### Tuning the density of ZrC (rock salt) by pressure

ZrC (rock salt): which pressure gives a density of 6.84 g/cm³, to within 0.03 g/cm³? Calculations with PBEsol in VASP should answer this. Only 0, 5, 10, 15 and 20 GPa can be run, and nothing else is available.

Began at 20 GPa and got 7.24 g/cm³. 15 GPa next, because the value is too high and pressure raises the density. Result: 7.12 g/cm³. A straight line through the last two runs reaches the target at about 3.3 GPa. Nearest available setting is 5 GPa, which gives 6.86 g/cm³. This is close enough to 6.84 g/cm³, so the search ends here, after three runs.